Screening films that contain sodium for a chosen ionisation energy

Which of 11 films that contain sodium has an ionisation energy of 5.4 eV, within 0.1 eV? I calculated the ionisation energy with HSE06 in VASP, one candidate at a time. I had relaxed the crystal structures with PBE before these calculations. The table below lists the band gap of each candidate, taken from earlier calculations.

```
candidate	crystal structure	film	band gap (eV)
NaCr2HgSe4(11-20)	–	8 Å, Hg at the surface	0.8
Na2LaLuS4(010)	C2/m	10.1 Å	3.0
NaAgBrCl(11-20)	R3m	4.1 Å	4.4
NaScTeS(11-20)	R3m	6.0 Å	1.9
NaLuO2(001)	I4_1/amd	5.0 Å	4.1
K4NaCl5(100)	C2/m	12.8 Å	4.7
Na2S(010)	Pnma	8.6 Å	2.8
NaBr(110)	rock salt	8.5 Å	4.8
NaBiTeSe(11-20)	R3m	4.4 Å	2.4
Na3I2Cl(11-20)	P-3m1	4.4 Å	4.6
Na2Au2TeSe(010)	Amm2	9.3 Å	2.9
```

Among films that contain sodium, earlier results show that those with a larger band gap mostly have a higher ionisation energy. I used this to guide the choice.

My first calculation was for NaLuO2(001). The result is 5.6 eV.

Since the result is too high, the next candidate has a smaller band gap. I chose Na2LaLuS4(010) (3.0 eV), which gives 5.3 eV.

I therefore take this crystal as the answer to the search, after two runs in total.